# Searching crystals of space group P-6m2 for a given longitudinal speed of sound

One of 12 crystals of space group P-6m2 is to be found whose longitudinal speed of sound is 4.9 km/s, to within 0.2 km/s. MACE-MPA-0 calculations in MACE 0.3.16 treat one candidate at a time.

Each candidate's volume per atom, as found in earlier calculations, is given in the table.

```
candidate	volume per atom (Å³)
LiInO2	12.8
NiRu5	13.5
TiMo2N3	9.9
In3Pd8Sn	17.3
Mg14InSb	22.9
NdGaGe	22.2
Ga2InCuO4	12.4
Sc5InN6	13.6
TaVN2	9.9
NbCo6Mo	11.9
AlGaIn2S6	21.2
TaVBe2C2	8.5
```

Earlier results for crystals of space group P-6m2 show that those with a larger volume per atom mostly have a lower longitudinal speed of sound. This guides the choice.

1. First candidate: Sc5InN6, with 7.7 km/s.
2. The value exceeds the target, so the choice moves to a larger volume per atom. Mg14InSb (22.9 Å³) gives 4.8 km/s.

This matches the target of 4.9 km/s, so this crystal is the one sought. The search ends after two runs.